Finding the strain along [001] under uniaxial stress that gives Fe3Ni2 (C2/m) a chosen density

At which strain along [001] under uniaxial stress does the density of Fe3Ni2 (C2/m) equal 8.329 g/cm³, within 0.006 g/cm³? Calculations with PET-OMat-S in UPET settle it. The search is limited to -2.25, -1.5, -0.75 and 0 %. Runs cannot be made at any other setting.

The search starts at -1.5 %. The result is 8.409 g/cm³. So far the result is too high. Since stretching a crystal usually lowers its density, the search moves to 0 %. That run gives 8.332 g/cm³. This is within the tolerance. The search ends.